We look for the biaxial strain in the (001) plane that gives AlRu (CsCl type) a strain normal to the plane of 1.1 %, within 0.2 %. Each run is a revTPSS calculation in VASP 6.6.1. Only the settings -2.4, -1.2, +1.2 and +2.4 % can be used for the runs.

The search starts at +1.2 %, with a result of -1.1 %. So far the result is too low. We use a known fact here: a crystal that is stretched in a plane usually gets thinner across it. This points to -1.2 %, which gives 1.1 %. This is within the tolerance, so the search ends.